To find the pressure that brings the heat capacity at 300 K of CaO (rock salt) to 20.0 J/(K·mol of atoms) (tolerance 0.1 J/(K·mol of atoms)), we ran a series of PBEsol calculations in Quantum ESPRESSO. Within this study, runs can be made at 0, 4, 8, 12 and 16 GPa and at no other setting.

Our initial setting of 0 GPa gives 21.5 J/(K·mol of atoms). 8 GPa was tried next, because the first run, made at the end of the range of settings, gave a value that was too high and left candidates on one side only. It gave 20.7 J/(K·mol of atoms). Linear estimation from the last two results places the target near 15.0 GPa, so we ran 16 GPa, which yields 20.0 J/(K·mol of atoms). Since this result is within the tolerance, no further runs were needed. In total, the search took three runs.

The runs described above are listed below in the order in which they were performed.

```
pressure (GPa)	isobaric heat capacity at 300 K (J/(K·mol of atoms))
0	21.5
8	20.7
16	20.0
```